The task is to find the shear strain between [11-20] and [1-100] at which Li8ZrO6 (R-3) has a minimum direct gap of 5.11 eV, within 0.01 eV. I use PBE calculations in SIESTA 5.4.2 for it. The structures come from an earlier relaxation with PBEsol, not with the method used here. I can run the calculations at 0, +1.8, +3.6 and +5.4 % and at no other settings.

At 0 %, the first run comes out at 5.22 eV. The first run was made at an extreme of the available settings, and the value obtained was too high. Only the settings on one side therefore remain, and +1.8 % is taken next. It gives 5.19 eV.

Going by a straight line through the last two points, the target lies at about +6.6 %. So I take +5.4 %, the nearest setting, which gives 5.11 eV. This lies within the tolerance, so I stop the search.

I put all the runs described so far into the following table, in the order I made them.

```
strain (%)  minimum direct gap (eV)
0                              5.22
1.8                            5.19
5.4                            5.11
```